My goal was a volume per atom of 14.988 Å³ for Re (hcp), within 0.030 Å³, by adjusting the pressure. I did the calculations in SIESTA 5.4.2 at the PBE level. The settings available to me are 0, 5, 10 and 15 GPa, and nothing in between.

I began with 15 GPa, which gave 14.463 Å³. The last result was too low, and since pressure lowers the volume per atom, 5 GPa was the sensible next setting. That run gave 14.803 Å³. Following a straight line through the last two results, I expected the target near -0.4 GPa. So I tried 0 GPa, the nearest setting, and got 14.992 Å³. This meets the target of 14.988 Å³ within the tolerance, and I ended the search after three runs.

For reference, this table lists every run from above in the order it was made.

| pressure (GPa) | volume per atom (Å³) |
|---|---|
| 15 | 14.463 |
| 5 | 14.803 |
| 0 | 14.992 |